## Finding the share of Si replaced by Sn at which Ti3MoSi4 (Pm) reaches a target lattice parameter a

For Ti3MoSi4 (Pm), I determine with PBEsol calculations in VASP the share of Si replaced by Sn at which the lattice parameter a comes to 5.04 Å within 0.01 Å. Calculations were feasible at 0, 6.25, 12.5 and 25 % and at no other setting.

My first run, at 6.25 %, gives 4.97 Å. The value so far falls short of the target. To find the right direction, I make a second run at 25 % and find 5.04 Å. The result agrees with 5.04 Å within the tolerance, which concluded the search. In total I made two runs.